### Finding a target minimum direct gap among crystals of two elements

Goal: a minimum direct gap of 1.48 eV, within 0.20 eV. Candidates: 14 crystals of two elements. Method: PBE+D4 in CP2K, one candidate per run. Earlier calculations give the formation energy of each candidate:

```
candidate    structure  formation energy (eV/atom)
RbCl         rock salt                       -2.08
GaAs       zinc blende                       -0.31
MgF2            rutile                       -3.52
SiO2            rutile                       -2.68
CdS5            Pmn2_1                       -0.10
SrO          NiAs type                       -2.72
HgO               Pnma                       -0.33
NaF          rock salt                       -2.75
BP            wurtzite                       -0.51
CdF2            rutile                       -2.19
HgO             P3_221                       -0.33
CdSe          wurtzite                       -0.55
P3N5              Imm2                       -0.36
KCl          CsCl type                       -2.05
```

In crystals of two elements, formation energy and minimum direct gap mostly move in opposite directions: a higher formation energy goes with a smaller minimum direct gap. Earlier results show this, and we use it here.

We start with P3N5. The result is 3.11 eV. This is too high. So the next crystal should have a higher formation energy. We take CdS5, with formation energy -0.10 eV/atom. It gives 0.90 eV. From a straight line through the two most recent points, a formation energy of about -0.17 eV/atom is expected to meet the target. Among those left, GaAs (-0.31 eV/atom) is nearest, and its result is 0.37 eV. For GaAs, the value moved the wrong way. The formation energy alone does not decide the result. We continue. Since the result is too low, we choose a crystal with a lower formation energy. This is HgO (Pnma), at -0.33 eV/atom. Its result is 1.39 eV. That matches the target. The search stops here.